# A step-by-step screen of films with (100) faces that contain sulfur for a wanted surface energy

The task is to pick out, from 11 films with (100) faces that contain sulfur, one that has a surface energy of 0.12 J/m² within 0.02 J/m². We calculate the surface energy for a single candidate at a time with MACE-MPA-0, run in MACE 0.3.16. The table below lists the mean nearest-neighbour distance of all candidates, taken from calculations done earlier.

| candidate | crystal structure | film | mean nearest-neighbour distance (Å) |
|---|---|---|---|
| Pb3Te2S(100) | I4/mmm | 4.5 Å | 2.93 |
| Zn5TeSe2S2(100) | Imm2 | 6.0 Å | 2.39 |
| In2CuAgS4(100) | I-4 | 8.4 Å | 2.35 |
| Zn3SO2(100) | Imm2 | 3.5 Å | 1.96 |
| ZnCd2Se2S(100) | I-4m2 | 6.3 Å | 2.51 |
| Cu2GeS3(100) | Imm2 | 9.4 Å | 2.24 |
| PdPtS2(100) | P2/m | 15.3 Å | 2.33 |
| CdHg4S5(100) | I-4m2 | 6.4 Å | 2.54 |
| La2NiS4(100) | I4/mmm | 7.0 Å | 2.53 |
| Pb2SeS(100) | Pmn2_1 | 4.3 Å | 2.79 |
| MgNb2S4(100) | Pnnm | 8.6 Å | 2.46 |

A helpful pattern comes from earlier results for films with (100) faces that contain sulfur: when the mean nearest-neighbour distance is larger, the surface energy is mostly lower. We use this to decide where to look.

To get started, we calculate Zn3SO2(100) and obtain 0.42 J/m². This is too high, so we next try a crystal with a larger mean nearest-neighbour distance: Cu2GeS3(100), whose mean nearest-neighbour distance is 2.24 Å. It gives 0.35 J/m². Since the result is too high, the next candidate should have a larger mean nearest-neighbour distance. MgNb2S4(100), at 2.46 Å, gives 1.22 J/m². The result for MgNb2S4(100) has moved away from the target, against our rule of thumb, which shows that the mean nearest-neighbour distance is not all that matters. We continue the search from here. To bring the value down toward the target, we pick a crystal with a larger mean nearest-neighbour distance, namely Pb3Te2S(100) with 2.93 Å. It yields 0.12 J/m². So this is the crystal we were looking for, with a result close enough to 0.12 J/m². The search took four runs.